Finding the biaxial strain in the (001) plane that gives Hf4C3N (Pm-3m) a chosen mean nearest-neighbour distance

We seek the biaxial strain in the (001) plane at which Hf4C3N (Pm-3m) has a mean nearest-neighbour distance of 2.2958 Å, to within 0.0010 Å, and we use PBE in VASP 6.6.1 to find it. The setting must come from the list 0, +0.8, +1.6 and +2.4 %, as these are the only values at which a run is possible.

The first run, at 0 %, gives 2.3096 Å. An extreme setting starts the search, and its result exceeds the target. This leaves candidates on one side only. Among them, +1.6 % comes next and gives 2.2956 Å. Here the result reaches the target of 2.2958 Å within the tolerance, and the search ends.